Which of 10 crystals of space group R3 has an effective electron mass of 0.358 mₑ, within 0.010 mₑ? We compute the effective electron mass one candidate at a time with PBE in SIESTA. The geometries come from an earlier r2SCAN relaxation. Below are the minimum direct gaps of the candidates, as found in earlier calculations.

| candidate | minimum direct gap (eV) |
|---|---|
| Zn2SiSnO6 | 2.7 |
| Cd2SiSnO6 | 1.8 |
| Mg2TiGeO6 | 3.3 |
| MgZrCdGeO6 | 3.1 |
| Mg2GeSnO6 | 2.7 |
| MgCdGeSnO6 | 1.6 |
| MgCdSiGeO6 | 2.7 |
| Mg2SiSnO6 | 3.8 |
| MgHfCdGeO6 | 3.1 |
| Mg2HfGeO6 | 4.3 |

Among crystals of space group R3, a larger minimum direct gap has mostly gone with a larger effective electron mass in earlier results. The choice follows this.

The search begins with Mg2GeSnO6, at 0.281 mₑ. Below the target, hence MgZrCdGeO6 next, whose minimum direct gap of 3.1 eV is larger. Result: 0.355 mₑ. That is within tolerance. This crystal is the one looked for, and the search ends.